The question considered here is which of 11 crystals that contain tantalum reaches a formation energy of −0.4058 eV/atom to within 0.1000 eV/atom. Calculations in the unnamed code with PBEsol address it, candidate by candidate. For each candidate, the volume per atom has been determined in previous calculations, as summarised in the table below.

\begin{tabular}{lr}
\hline
candidate & volume per atom (Å³) \\
\hline
TaVN2 (Imm2) & 9.6 \\
HfTa2CrW2 (C2/m) & 16.8 \\
TaWMo3 (Cm) & 15.8 \\
Hf2TaC3 (P-3m1) & 11.7 \\
TaMo2 (CdI2 type) & 16.0 \\
TaNb2VC4 (I-4m2) & 10.5 \\
NaTaO3 (R3c) & 11.9 \\
TaAlO4 (I4\_1/amd) & 10.6 \\
TaNbMoC3 (I4mm) & 10.7 \\
TiTa2Ru3 (P4/mmm) & 15.0 \\
TaWMoAs3 (P3m1) & 16.2 \\
\hline
\end{tabular}

Among crystals that contain tantalum, a larger volume per atom has generally been found to accompany a higher formation energy in earlier results. The selection of candidates is guided accordingly.

The calculation for HfTa2CrW2, taken first, gives 0.1028 eV/atom.

To lower the result, a candidate with a smaller volume per atom is selected, namely TaWMo3 (15.8 Å³). It yields −0.0762 eV/atom.

This value is too high, so a crystal with a smaller volume per atom is considered next: TiTa2Ru3, whose volume per atom is 15.0 Å³. It gives −0.4478 eV/atom.

As this value is within the tolerance of the target, the search is concluded, and this crystal is the one sought.